### Finding the share of O replaced by Se that gives CaO (rock salt) the density we want

The question was at which share of O replaced by Se the density of CaO (rock salt) reaches 3.492 g/cm³, within 0.020 g/cm³. I answered it with PBEsol calculations in Quantum ESPRESSO. The setup allows runs at 0, 25, 50, 75 and 100 %, but not at any other setting.

I started at 100 %, which gave 3.914 g/cm³. After the first result came back too high at an end of the range, the search could only go one way. 50 % was next in line and returned 3.606 g/cm³.

A linear estimate from the last two runs gives about 31 %. Running at 25 %, the nearest setting available, gave 3.495 g/cm³. That was close enough, so the search ended after three runs.